The task is to find which of 14 crystals of space group C2/m has a volume per atom of 20.36 Å³, within 0.30 Å³. The volume per atom is calculated for one candidate at a time, with PBEsol in the unnamed code. For all candidates, the mean atomic mass is known in advance. The values follow.

| candidate | mean atomic mass (u) |
|---|---|
| NbV3O8 | 31.14 |
| YScSi2O7 | 27.46 |
| TiTaAl6 | 48.84 |
| Al2PtRh | 87.99 |
| FeNi7 | 58.34 |
| Cr2CoSe4 | 68.40 |
| Ta2I | 162.93 |
| HfZn3AlGa2 | 77.29 |
| Y4PIO4 | 57.75 |
| Ti3VO8 | 26.88 |
| Mn2PdIr | 102.13 |
| Cd5HgO6 | 71.55 |
| Ta8Nb2C5 | 112.90 |
| YScGa6N8 | 41.52 |

Among crystals of space group C2/m, a higher mean atomic mass mostly goes with a larger volume per atom. Earlier results show this. The choice of candidate follows from it.

1. The opening candidate is Al2PtRh, with a result of 14.24 Å³.
2. This lies below the target. The search moves to a higher mean atomic mass. The candidate is Ta2I (162.93 u), and it gives 20.42 Å³.

This crystal is the one sought. The search ends.